Task: find the share of Si replaced by Ge at which W2MoSi6 (C222) has a mean nearest-neighbour distance of 2.6454 Å, give or take 0.0040 Å. Each run uses PBEsol in VASP 6.6.1. We can only run the calculations at 0, 16.7, 50, 83.3 and 100 %.

To begin, we take 0 %. This yields 2.5550 Å. The first setting was the outermost one available. Its value was too low. So the remaining choices all lie on one side. We try 16.7 % next and obtain 2.5605 Å. The change was in the right direction but too small. At 50 %, further along, we get 2.6004 Å. A linear estimate from the last two points puts the target near 88 %. We run at 83.3 %, the closest setting on offer, and get 2.6104 Å. The value moved towards the target but did not reach it. So we carry on to 100 %. It gives 2.6438 Å. This is within the tolerance, so the search ends.